To find which of 8 crystals of three elements reaches a density of 4.62 g/cm³ within 0.40 g/cm³, the candidates are calculated in turn with r2SCAN in VASP. The candidates are listed below together with their mean atomic mass, which does not need to be calculated.

<table>
<tr><th>candidate</th><th>mean atomic mass (u)</th></tr>
<tr><td>CdSn3S4 (R-3m)</td><td>75</td></tr>
<tr><td>V5CN4 (R-3m)</td><td>32</td></tr>
<tr><td>TaW2Mo2 (C2/m)</td><td>148</td></tr>
<tr><td>Zr3TiRe8 (P3m1)</td><td>151</td></tr>
<tr><td>NiRuGe2 (Pmc2_1)</td><td>76</td></tr>
<tr><td>TaRu6W (P4/mmm)</td><td>121</td></tr>
<tr><td>K2ReBr6 (Fm-3m)</td><td>83</td></tr>
<tr><td>Al2InN3 (I-4m2)</td><td>35</td></tr>
</table>

Earlier results for crystals of three elements show that those with a higher mean atomic mass mostly have a higher density. The next candidate is chosen with this in mind.

1. The first candidate is CdSn3S4, with a calculated density of 5.29 g/cm³.
2. The result is above the target. The search therefore moves to a crystal with a lower mean atomic mass, Al2InN3 (35 u), which gives 4.88 g/cm³.

This crystal is the one that was looked for, so the search ends here.